The search looked for a minimum direct gap of 4.1 eV, within 0.1 eV, among 11 crystals that contain magnesium. Each candidate was calculated in turn in FLEUR at the LDA level. The calculations used structures previously relaxed with r2SCAN. Each candidate's mean atomic mass had been known before the search and is given here.

```
candidate,structure,mean atomic mass (u)
MgH2,rutile,9
MgZn3O4,Pmc2_1,36
MgZn2SeS2,P3m1,50
CaMg2Bi2,P-3m1,101
MgCd2Te3,P3m1,105
CsMg4P3,P4/mmm,40
Mg4ZnSnO6,P-3m1,31
Mg3Sb2,Pn-3m,63
Mg2PbTe2Se,Imm2,98
MgWN2,P6_3/mmc,59
MgO,R-3m,20
```

Earlier results for crystals that contain magnesium showed that those with a higher mean atomic mass mostly had a smaller minimum direct gap, and this guided the choice of candidates.

First, CsMg4P3 was taken, giving a minimum direct gap of 1.4 eV. To raise the value, MgO was calculated next, its mean atomic mass being 20 u and thus lower. The result was 4.1 eV. With this result the crystal sought was found, and no further candidates were calculated.